# Setting the band gap of MgSe (wurtzite) by adjusting the biaxial strain in the (11-20) plane

At what biaxial strain in the (11-20) plane does MgSe (wurtzite) reach a band gap of 2.37 eV, to within 0.03 eV? Calculations with PBEsol+D3(BJ) in SIESTA 5.4.2 answer this. Structures were not relaxed in these runs but taken from a prior relaxation with PBEsol. The set of possible runs is fixed: 0, +1.5, +3 and +4.5 %.

A first calculation at 0 % yields 2.67 eV. With the first run at the end of the available range and its result too high, the search can only move one way. Next is +3 %, which gives 2.37 eV. This meets the target of 2.37 eV within the tolerance, so no further runs are needed.